### Picking a crystal by its minimum direct gap from among crystals that contain magnesium

My aim was a crystal with a minimum direct gap of 7.14 eV, within 0.20 eV, chosen from 8 crystals that contain magnesium. I calculated each candidate's minimum direct gap in turn with PBEsol in Quantum ESPRESSO 7.5. The geometries were relaxed beforehand, using r2SCAN. Here is the mean atomic mass of each candidate, known in advance:

```
candidate,structure,mean atomic mass (u)
MgF2,rutile,20.8
MgF2,fluorite,20.8
Mg3HgSe2S2,Cm,61.9
Mg5ZnO6,P4/mmm,23.6
MgSiSnO5,Amm2,31.4
YMg2NbO6,Cc,32.6
Mg5CdO6,P4/mmm,27.5
Mg4HfSiO8,C2/m,30.8
```

Among crystals that contain magnesium, earlier results suggest that a higher mean atomic mass mostly goes with a smaller minimum direct gap. That gave me a way to choose.

1. I started with YMg2NbO6, which gives 3.52 eV.
2. The value is too low, so the next candidate has a lower mean atomic mass: MgF2 (rutile), at 20.8 u, giving 7.03 eV.

That value is what I was looking for, so the search ends with this crystal.